A series of PBE calculations with SIESTA was used to identify the biaxial strain in the (11-20) plane at which the volume per atom of Hg4TeSeS2 (P3m1) comes to 30.181 Å³, within 0.030 Å³. Calculations are available only at the following settings: -3, -2, -1 and 0 %.

The first setting, 0 %, gives a value of 30.401 Å³. Because stretching a crystal usually gives it more volume, a value that is too high indicates on which side the target lies. The next run was therefore made at -2 % and yielded 29.948 Å³.

Drawing a straight line through the two most recent runs gives an estimate of about -1.0 %. The nearest setting available is -1 %, which yields 30.176 Å³. The tolerance is thus satisfied, and the search terminates after three runs.